### Finding a crystal with a target minimum direct gap among crystals of space group Imm2

To find a minimum direct gap of 1.03 eV, within 0.06 eV, among 10 crystals of space group Imm2, I ran TPSS calculations in VASP 6.6.1 for one candidate after another. The crystal structures had been relaxed with r2SCAN before these calculations. The mean atomic mass is already known for all candidates:

```
candidate  mean atomic mass (u)
Zn3TeSeS                   72.5
CsRbO2                     62.6
Mg2CdWSe6                  81.9
Al2InSb3                   89.0
Cd5Te4Se                  115.1
Hf3Si3N8                   52.3
Mg2Cd3O5                   46.6
MgZn2Se3                   65.3
Mg2CdWO6                   44.1
Cd3SeS2                    80.1
```

For crystals of space group Imm2, previous results indicate that the mean atomic mass and the minimum direct gap tend to move in opposite directions: where the mean atomic mass is higher, the minimum direct gap is mostly smaller. This informs the order of candidates. Starting with CsRbO2, the result is 2.26 eV. That is too high, so the next candidate should have a higher mean atomic mass: Al2InSb3, at 89.0 u. It gave 1.00 eV. With this result, the crystal sought has been found, after two runs.